The task is to find the biaxial strain in the (0001) plane at which WMoS4 (P-6m2) has a volume per atom of 18.42 Å³, allowing a deviation of 0.04 Å³. To do so, we perform calculations with rev-vdW-DF2 in CP2K 2026.2. Only the settings -1, 0, +1 and +2 % are available for the calculations.

At 0 %, the calculated value is 18.11 Å³.

The current value is too low. From physics we expect the following: stretching a crystal usually gives it more volume. Following this, we continue with +1 % and obtain 18.40 Å³. With this result the target is met within the tolerance. In total the search required two runs.